## Locating a crystal with a set Fermi velocity among crystals that contain aluminium

Which of 12 crystals that contain aluminium has a Fermi velocity of 4.28 ×10⁵ m/s, within 0.30 ×10⁵ m/s? The Fermi velocity is calculated with PW91 in GPAW 26.7.0, one candidate at a time. The table gives the volume per atom of every candidate from earlier calculations.

```
candidate,volume per atom (Å³)
AlNiPt (I4mm),13.31
AlNi2W (Heusler),12.92
Al2CoRu (Heusler),12.68
HfAlC2 (P4/mmm),11.60
TiAl3 (I4/mmm),15.97
TiAl2Co (Heusler),13.93
Al2Au (antifluorite),18.59
Al2PtRh (P4/mmm),14.22
AlNiCu (I4mm),12.20
AlNiAg (I4mm),14.21
AlCd (R-3m),20.08
Al2Pd (antifluorite),17.51
```

Earlier results for crystals that contain aluminium show that a larger volume per atom mostly goes with a higher Fermi velocity. This guides the choice of candidates.

Starting with Al2Au gives a Fermi velocity of 10.90 ×10⁵ m/s. Too high. Next is a crystal with a smaller volume per atom: AlNiPt, at 13.31 Å³. It gives 5.21 ×10⁵ m/s. Drawing a straight line through the two most recent results points to a volume per atom of roughly 12.45 Å³. Among the candidates left, Al2CoRu lies closest, at 12.68 Å³, and its calculation returned 4.71 ×10⁵ m/s. Following a linear estimate, the target should lie at a volume per atom of about 12.14 Å³. No remaining crystal is closer to this than AlNiCu, at 12.20 Å³. Its result is 6.59 ×10⁵ m/s. The rule of thumb fails for AlNiCu, whose result lies further from the target. The volume per atom is not the only factor. Since the result is above the target, I picked a crystal with a smaller volume per atom, HfAlC2 with 11.60 Å³, and got 4.27 ×10⁵ m/s. This is within the tolerance, and the search stops at this crystal after five runs.